Which of the crystals of four elements has the Debye temperature we want

Here is how I searched the 11 crystals of four elements for one with a Debye temperature of 221 K, to within 10 K. Each Debye temperature was calculated separately with MACE-MPA-0 in MACE 0.3.16. From earlier calculations, the mean nearest-neighbour distance of each candidate is already known, as the table below shows.

```
candidate    structure  mean nearest-neighbour distance (Å)
CdCu2GeTe4        Ama2                                 2.62
CdHgTeS          P-4m2                                 2.69
Ti2TaAlW4       P4/mmm                                 2.75
Y2HfTiO7          C2/m                                 1.97
Na4Mg4Sb3P          Cm                                 2.80
Ti3Co3Si2Sn      P-62m                                 2.40
TaNbAg2O6         P4/m                                 2.12
TiTaWN3          P-62c                                 2.04
Ti2NiIrSi2      Pmn2_1                                 2.46
Al2Ga3SbP4         R3m                                 2.40
NaLiFe4O6        P-3m1                                 2.11
```

The choice was guided by earlier results for crystals of four elements, where those with a larger mean nearest-neighbour distance mostly have a lower Debye temperature.

My first choice was Ti2NiIrSi2, and its Debye temperature turned out to be 442 K. This was too high, which called for a larger mean nearest-neighbour distance. I chose Na4Mg4Sb3P at 2.80 Å, and the result was 225 K. That matches 221 K, so this crystal is the one the search was after.